This search looks for the biaxial strain in the (10-10) plane that brings the volume per atom of ZrTiN2 (P-6m2) to 11.29 Å³ (tolerance 0.02 Å³). Calculations use PBE in CP2K. The available settings are limited to 0, +1, +2 and +3 %, and the answer must be sought among these.

First run at 0 %: 10.95 Å³. With the value too low and knowing that stretching a crystal usually gives it more volume, we step over to +2 %. That run gives 11.28 Å³. This falls within the tolerance of the target, and the search ends after two runs.